Screening bismuth-doped crystals for a chosen substitution energy

The task is to find, among 10 bismuth-doped crystals, a crystal with a substitution energy of 5.3 eV, give or take 0.2 eV. We compute the candidates one by one with PET-OMAD-S+D3(BJ) in UPET 0.3.1. Here is the distance to the site's neighbours of each candidate, taken from earlier calculations.

| candidate | crystal structure | defect | mean distance to neighbours (Å) |
|---|---|---|---|
| SnO2 | Cmmm | Bi-doped, +1% biaxial strain in the (110) plane, cell of 24 atoms | 2.1830 |
| Si7Ge2C3 | Cm | Bi-doped, cell of 36 atoms | 2.5780 |
| Sb4Te3Se3 | P-1 | Bi-doped, cell of 30 atoms | 3.0425 |
| WTeSe | P-6m2 | Bi-doped, cell of 24 atoms | 2.8024 |
| SiC | R3m | Bi-doped, cell of 40 atoms | 2.1203 |
| MoTeSe | P-3m1 | Bi-doped, cell of 24 atoms | 2.8070 |
| Sb2Te2Se | C2/m | Bi-doped, cell of 30 atoms | 3.0774 |
| Mg3Zn2O5 | I4/mmm | Bi-doped, cell of 50 atoms | 2.2933 |
| MgGeP2 | I-42d | Bi-doped, cell of 32 atoms | 2.6023 |
| Ba2TiSnO6 | Amm2 | Bi-doped, cell of 40 atoms | 2.1710 |

In bismuth-doped crystals, a lower substitution energy mostly goes with a larger distance to the site's neighbours, according to earlier results. This guides the search. We calculate Bi-doped MgGeP2 first and get 1.6 eV. That falls short. A smaller distance to the site's neighbours should help, so we take Bi-doped SiC with 2.1203 Å. It yields 5.4 eV. That is the crystal we were after. The search ends.